Target: a volume per atom of 23.22 Å³ (within 0.02 Å³) for Ge (diamond). The biaxial strain in the (001) plane is varied and each setting is calculated with PBEsol in VASP. The answer is limited to the computed settings, which are 0, +0.5, +1 and +1.5 %.

The search begins at 0 % with a result of 22.82 Å³. The value so far is too low. Since stretching a crystal usually gives it more volume, the next run uses +0.5 %, which gives 22.96 Å³.

A straight line through the last two runs reaches the target at about +1.43 %. The nearest available setting, +1.5 %, gives 23.23 Å³. This meets the target: at +1.5 % the result is 23.23 Å³, after three runs.